Target density for Sr2RuSnO6 (I4/m) and the strain along [100] under uniaxial stress that yields it

Question: at which strain along [100] under uniaxial stress does the density of Sr2RuSnO6 (I4/m) reach 6.27 g/cm³, within 0.01 g/cm³? Calculations with PBE in the unnamed plane-wave code answer it. Runs are available only at -3.6, -2.4, -1.2 and 0 %.

At -3.6 %, the first run gives 6.29 g/cm³. The value is too high, and stretching a crystal usually lowers its density. So -2.4 % comes next. It gives 6.26 g/cm³. This is within the tolerance. The search ends. By interpolation between runs, the setting for exactly 6.27 g/cm³ is about -2.80 %.